Which of 9 crystals that contain niobium has an electronic permittivity of 5.00, within 0.10? The electronic permittivity is calculated with PBEsol in VASP, one candidate at a time. The band gap of each candidate is known from earlier calculations:

```
candidate           band gap (eV)
YNbO4 (C2/c)                 3.55
Rb2TaNbO6 (P4/mmm)           1.50
CaNbNO2 (P4mm)               1.54
ZrNbNO3 (P2_1)               2.50
KNaTaNbO6 (Pmmm)             1.82
TaNbP2O10 (P4mm)             3.07
NbCu3Se2S2 (Cmm2)            1.42
Sr2ScNbO6 (Fm-3m)            2.75
NaNbS2 (P6_3/mmc)            0.59
```

In earlier results for crystals that contain niobium, band gaps and electronic permittivities mostly move in opposite directions: a larger band gap, a lower electronic permittivity. The selection follows this trend.

The first candidate is CaNbNO2, with an electronic permittivity of 5.40. The value exceeds the target, so the next candidate has a larger band gap. KNaTaNbO6, at 1.82 eV, gives 5.85. KNaTaNbO6 gives a result further from the target than its band gap would suggest. The band gap is not all that counts, and the search goes on. Since that is too high, ZrNbNO3, with a larger band gap of 2.50 eV, is next. Result: 7.39. Against the rule of thumb, the value for ZrNbNO3 is further from the target. The band gap is clearly not the whole story. Since that is too high, YNbO4, with a larger band gap of 3.55 eV, is next. Result: 4.92. This is the crystal that was looked for. Total: four runs.